This search goes through 9 crystals that contain zirconium one at a time, calculating the minimum direct gap with WC in FLEUR, until one reaches 2.36 eV within 0.06 eV. Before the calculations, the structures were relaxed using LDA. The mean atomic mass is already known for each candidate:

```
candidate                  mean atomic mass (u)
ZrGeO4 (Pmmn)                                38
ZrTiO4 (I-4m2)                               34
MgZrO3 (Amm2)                                33
SrCaZr2O6 (Imm2)                             41
ZrGeO3 (Amm2)                                42
ZrTiO4 (Cmmm)                                34
BaZrO3 (cubic perovskite)                    55
ZrHfO4 (P-4m2)                               56
ZrO2 (P2_1/c)                                41
```

Among earlier results for crystals that contain zirconium, those with a higher mean atomic mass mostly have a larger minimum direct gap, which guides the choice here.

The search starts with BaZrO3, giving 3.39 eV. The result is above the target, so we moved to ZrGeO3, whose mean atomic mass is lower at 42 u. It gives 2.95 eV. Too high. A lower mean atomic mass should help, so ZrTiO4 (I-4m2) (34 u) comes next, giving 2.59 eV. That is too high, so next is a crystal with a lower mean atomic mass: MgZrO3, at 33 u. It gives 2.42 eV. This is the crystal sought, so the search ends here.